### Biaxial strain in the (001) plane as a handle on the mean nearest-neighbour distance of Sr3ZrTi2O9 (P4/mmm)

In this exercise, the biaxial strain in the (001) plane is varied until the mean nearest-neighbour distance of Sr3ZrTi2O9 (P4/mmm) lies within 0.0010 Å of 2.1509 Å. The mean nearest-neighbour distance is calculated with PBE in Quantum ESPRESSO 7.5. For this exercise, the available settings are limited to 0, +0.8, +1.6 and +2.4 %.

The search begins at +1.6 %, which gives 2.1543 Å. So far the result is too high, and it is known that stretching a crystal usually moves its atoms apart. The search therefore continues with 0 % and obtains 2.1425 Å.

Taking a straight line through the last two points, the target falls at about +1.14 %. Running at the nearest setting, +0.8 %, gives 2.1482 Å. Between the neighbouring settings +0.8 % and +1.6 %, the results bracket 2.1509 Å, yet both miss the tolerance. Of the two, +0.8 % comes closest with 2.1482 Å. Interpolating linearly, the target would be reached near +1.15 %.

For reference, here are the runs just described, listed in the order in which they were done.

```
strain (%)	mean nearest-neighbour distance (Å)
1.6	2.1543
0	2.1425
0.8	2.1482
```